# Strain normal to the plane of ZrHfNi8As4 (Cmmm) as a function of biaxial strain in the (100) plane

This section determines the biaxial strain in the (100) plane at which the strain normal to the plane of ZrHfNi8As4 (Cmmm) reaches 0.901 %, within 0.200 %. The question is answered by calculations with PBEsol in VASP 6.6.1. Results can be obtained at -2, -1, +1 and +2 %, and at no other settings.

The starting point is -2 %, which gives 2.129 %. It is known that a crystal that is stretched in a plane usually gets thinner across it. As the value at this stage is too high, the search proceeds to -1 %, which gives 1.015 %. With this result the target of 0.901 % is met within the tolerance, and the search is complete.